### Search over pressure for a target shortest interatomic distance in SrZrO3 (I4/mcm)

At which pressure does the shortest interatomic distance of SrZrO3 (I4/mcm) reach 2.084 Å, within 0.001 Å? Calculations with PBEsol in the unnamed code answer this question. Runs are restricted to -2, -1, 0, 0.3, 0.7, 1.5, 5 and 7.5 GPa, and no intermediate settings can be computed.

A first run at 0 GPa results in 2.081 Å. So far the value is too low. Since pressure usually brings the atoms closer together, the next setting lies on the side that corrects this, and −1 GPa gives 2.084 Å. Since the result falls within the tolerance of the target, the search ends.